**On the biaxial strain in the (100) plane required for a chosen density in Fe2CoNi5 (Pmmm)**

The aim is to find the biaxial strain in the (100) plane that brings the density of Fe2CoNi5 (Pmmm) to 8.77 g/cm³ with a tolerance of 0.01 g/cm³. Calculations are carried out at the MEAM level in LAMMPS. The settings considered here are limited to -2.4, -1.6, -0.8 and 0 %.

An initial run at -1.6 % yields 8.70 g/cm³.
The present value is too low. Because stretching a crystal usually lowers its density, the appropriate next setting is -2.4 %, and this yields 8.77 g/cm³.
The result agrees with 8.77 g/cm³ to within the tolerance, so the search ends here, after two runs in total.